Target: a Fermi velocity of 2.5 ×10⁵ m/s, within 0.2 ×10⁵ m/s. Candidates: 15 crystals of four elements. Method: LAK in VASP 6.6.1, one candidate per run. The geometries used here were relaxed with r2SCAN in an earlier step.

The table lists the known mean atomic mass of each candidate.

\begin{tabular}{lrr}
\hline
candidate & structure & mean atomic mass (u) \\
\hline
AlWCN & P3m1 & 59.21 \\
InAuTeSe & R3m & 129.59 \\
TaNbSiC & R3m & 78.49 \\
SnGeSiC & Pmm2 & 57.86 \\
InCuAgAu & F-43m & 120.80 \\
IrPbAsP & P3m1 & 126.33 \\
TaMoSiC & R3m & 79.25 \\
AlCuAgPt & Pmmm & 98.37 \\
ZrSiSnC & Pmm2 & 62.51 \\
InBSbAs & Pmm2 & 80.58 \\
ScNbCS & R3m & 45.48 \\
TiCrSiC & R3m & 34.99 \\
HgSnTeS & P4/mmm & 119.74 \\
TiMoCN & R3m & 42.46 \\
TiMoSiC & R3m & 45.98 \\
\hline
\end{tabular}

Earlier results for crystals of four elements show that a higher mean atomic mass mostly goes with a higher Fermi velocity. This guides the choice.

Candidate one is IrPbAsP, at 6.9 ×10⁵ m/s. Above the target. Next is TaNbSiC, whose mean atomic mass is lower at 78.49 u, giving 5.1 ×10⁵ m/s. The value exceeds the target, which points to a lower mean atomic mass. TiMoSiC, with 45.98 u, gives 3.6 ×10⁵ m/s. Too high, so the search moves to a lower mean atomic mass and takes TiCrSiC (34.99 u), which yields 2.5 ×10⁵ m/s. That matches the target of 2.5 ×10⁵ m/s, so this is the crystal sought. The search ends after four runs.